# Screening crystals that contain cadmium by band gap

Target: a band gap of 1.1 eV, within 0.1 eV. Candidates: 11 crystals that contain cadmium. Each is calculated with PBEsol in VASP, one at a time. The table below gives the known mean atomic mass for each candidate.

| candidate | structure | mean atomic mass (u) |
|---|---|---|
| MgCdTeS | Pmm2 | 74.09 |
| CdHgTeS | R3m | 118.16 |
| Mg2ZnCdO4 | P4mm | 36.30 |
| CdPbSe2O6 | Pm | 57.35 |
| ZnCdSn2O4 | Pmm2 | 59.90 |
| MgZnCd2S4 | I-4 | 55.34 |
| MgCdSn2Sb4 | I-4 | 107.65 |
| In8CdPd | C222 | 113.74 |
| Zn3Ga2Cd3 | Amm2 | 84.10 |
| Cd3PbSe4 | R3m | 107.54 |
| Cd5TeSe3S | Pm | 95.86 |

For crystals that contain cadmium, a higher mean atomic mass mostly goes with a smaller band gap. The choice of candidate follows this.

The first candidate is CdHgTeS. Its band gap comes out at 0.0 eV. To bring the value up, a crystal with a lower mean atomic mass is chosen. This is Zn3Ga2Cd3 (84.10 u), which gives 0.0 eV. The result falls short of the target. We move to MgZnCd2S4, with a lower mean atomic mass of 55.34 u, and get 1.8 eV. Drawing a straight line through the last two results gives a mean atomic mass near 66.52 u. Next is ZnCdSn2O4, with 59.90 u. It gives 1.2 eV. This crystal matches the target. No further candidates are needed.